Out of 13 crystals of four elements, we look for one with a Debye temperature of 274 K, within 20 K, and compute the Debye temperature one candidate at a time with PET-OMAD-S in UPET. The table below collects the mean nearest-neighbour distance of each candidate, as earlier calculations give it.

| candidate | mean nearest-neighbour distance (Å) |
|---|---|
| HgSnTeSe (R3m) | 2.9412 |
| ZnPtTeSe (P4/mmm) | 2.6784 |
| Ta2Nb3VC6 (C2/m) | 2.1643 |
| TaNbW2O8 (Cmm2) | 1.9916 |
| V2GaBiO8 (P-1) | 1.8120 |
| CaZn2SbN (Pmmm) | 2.3244 |
| ScAlIn2N4 (P2/m) | 2.1787 |
| Cd2Hg2Te3Se (R3m) | 2.7483 |
| MgCd7Te5Se3 (Cm) | 2.6969 |
| TiRuWC (P-6m2) | 2.2440 |
| Mg4Cu4Sn3Sb (P-43m) | 2.6618 |
| ZrHfTiN3 (P-3m1) | 2.1915 |
| K4ZnAsP (R3m) | 2.8432 |

Here the mean nearest-neighbour distance helps us. For crystals of four elements, earlier results show that a larger mean nearest-neighbour distance mostly means a lower Debye temperature, so we pick candidates accordingly. We start with HgSnTeSe, and its Debye temperature comes out at 140 K. That is too low, so we pick a crystal with a smaller mean nearest-neighbour distance: ZnPtTeSe, at 2.6784 Å, which gives 226 K. A straight line through the last two results puts the target at a mean nearest-neighbour distance of about 2.5317 Å. Of the crystals left, Mg4Cu4Sn3Sb comes nearest, at 2.6618 Å, and gives 310 K. We stop the search at this point. Every result so far, read together with the search rule, points to a mean nearest-neighbour distance from 2.6618 Å to 2.6784 Å. None of the remaining candidates sits in that interval. Of everything we computed, Mg4Cu4Sn3Sb comes closest with 310 K.